The aim is the pressure giving ZrTiS4 (P-4m2) a change in volume per atom of -3.6 %, within 0.2 %, found by PBEsol calculations in VASP. The computed data cover only the settings 2, 4, 6 and 8 GPa.

Run one, at 2 GPa, gives -1.9 %. The next run uses 4 GPa and gives -3.6 %. It lies on the only remaining side, because the first run, at an extreme setting, was too high. This meets the target within the tolerance and concludes the search.